## Search over strain along [100] under uniaxial stress for a target transverse strain of Ti3SeS2 (Cm)

Calculations with CHGNet 0.3.0 in the chgnet package are used to find the strain along [100] under uniaxial stress at which the transverse strain of Ti3SeS2 (Cm) comes to −0.26 %, within 0.06 %. Runs are possible at -1.6, -0.8, +0.8 and +1.6 % and at no other settings.

A first run was made at −1.6 %, giving 0.62 %. The result so far is too high. Given that a crystal that is stretched in one direction usually shrinks across it, the appropriate next setting is −0.8 %, and the value obtained with it is 0.31 %. A straight line through the last two runs reaches the target at about +0.67 %. The nearest available setting, +0.8 %, was run next and gave −0.29 %. The value is accepted, since it falls within the tolerance of the target. The search ends after three runs.

All completed runs are given in the following table, listed in the order in which they were made.

```
strain (%)  transverse strain (%)
−1.6                         0.62
−0.8                         0.31
0.8                         −0.29
```